Out of 10 crystals with the half-Heusler structure, we want one whose mean nearest-neighbour distance comes to 2.62 Å, with a tolerance of 0.03 Å. The mean nearest-neighbour distance is computed with PBEsol in SIESTA, one candidate after another. Before starting, here is the mean atomic mass of every candidate, taken as known.

| candidate | mean atomic mass (u) |
|---|---|
| LiAlGe | 35.5 |
| LiAlSn | 50.9 |
| InAuPd | 139.4 |
| LiAlSi | 20.7 |
| HfCoSi | 88.5 |
| ScNiSb | 75.1 |
| LiPbBi | 141.0 |
| VNiSi | 45.9 |
| KInSn | 90.9 |
| LaNiBi | 135.5 |

Among crystals with the half-Heusler structure, a higher mean atomic mass mostly goes with a larger mean nearest-neighbour distance, according to earlier results. That helps us decide which candidate to try. First we calculate LiAlSn and get 2.78 Å. Since the result is too high, the next candidate should have a lower mean atomic mass. We take LiAlSi (20.7 u) and get 2.57 Å. From a straight line through the last two results, the target should sit at a mean atomic mass of about 27.9 u. LiAlGe, with 35.5 u, is the nearest remaining candidate and gives 2.59 Å. This is the crystal we were looking for, so the search stops here.